### Progress on adjusting pressure to bring the density of WMoO6 (P4/mmm) to a target value

At which pressure does WMoO6 (P4/mmm) reach a density of 5.727 g/cm³, within 0.010 g/cm³? We settle this with PET-OMat-S calculations done in UPET 0.3.1. The calculations can be done at 0, 4, 8 and 12 GPa and at no other settings.

At 0 GPa, the starting point, the result is 5.520 g/cm³.

Our current value was too low. Physics helps here: pressure raises the density. That fixes the side of the next setting, 4 GPa, and the run there gave 5.625 g/cm³.

A straight line through the last two runs reaches the target at about 7.9 GPa. The nearest setting available is 8 GPa, and it gives 5.723 g/cm³.

This lies close enough to the target value of 5.727 g/cm³, so no further runs are needed.

The table below lists all runs described above, in the order in which they were made.

```
pressure (GPa)  density (g/cm³)
0                         5.520
4                         5.625
8                         5.723
```